Among 12 crystals of space group P3m1 that contain sulfur, a crystal with a band gap within 0.09 eV of 0.71 eV is sought. Each candidate is calculated in turn with PBE, using SIESTA 5.4.2.

The following table lists the mean atomic mass of each candidate, which is already available.

| candidate | mean atomic mass (u) |
|---|---|
| MgZn3Te2S2 | 67.5 |
| ZnCdHgS3 | 79.1 |
| Mg5Cd3S8 | 44.7 |
| Mg2Cd2HgS5 | 63.4 |
| CoPd3Te2S2 | 87.2 |
| Zn3BeS4 | 41.7 |
| PtTeS | 118.2 |
| Be3CdSe2S2 | 45.2 |
| ZnCdHg4Te4S2 | 129.6 |
| Hg4SeS3 | 122.2 |
| Mg6TeSeS4 | 40.1 |
| Cd3Hg3Se2S4 | 102.1 |

For crystals of space group P3m1 that contain sulfur, earlier results indicate that the band gap is mostly smaller where the mean atomic mass is higher. The choice of candidates follows this.

Starting with Mg5Cd3S8, the result is 1.89 eV. Being above the target, this calls for a higher mean atomic mass. CoPd3Te2S2, at 87.2 u, gives 0.00 eV. Joining the last two results by a straight line gives about 71.2 u as the mean atomic mass for the target. MgZn3Te2S2, with 67.5 u, is nearest among those left and gives 0.68 eV. This crystal satisfies the tolerance and is the one looked for, and the search concludes after three runs.